Finding the biaxial strain in the (111) plane at which C (diamond) reaches a set strain normal to the plane

I want the biaxial strain in the (111) plane that brings the strain normal to the plane of C (diamond) to 0.05 %, within 0.01 %, and I find it through PBE calculations in CP2K. The available settings are -1, -0.5, +0.5 and +1 %. I cannot run the calculation at any other value.

At -1 %, the first calculation yields 0.10 %. At this point the result was too high. It is known that a crystal that is stretched in a plane usually gets thinner across it, so the next run used +0.5 % and gave -0.05 %. The straight line through the last two results crosses the target at about -0.50 %. At the nearest setting, -0.5 %, I get 0.05 %. The search is complete after three runs, as the result falls within the tolerance.